Which shear strain between [001] and [110] gives WO3 (ReO3 type) a minimum direct gap of 1.41 eV, within 0.01 eV? Calculations with PBEsol in VASP settle this. We pick the answer from 0, +2.25, +4.5 and +6.75 %, because those are the only settings we can run.

The first run, at +2.25 %, gives 1.56 eV. This is too high, and one run does not show which way to go, so we try 0 % next. It gives 1.61 eV. Since that step goes the wrong way, we try +6.75 %, on the other side, which gives 1.41 eV. This meets the target of 1.41 eV within the tolerance, which ends the search after three runs.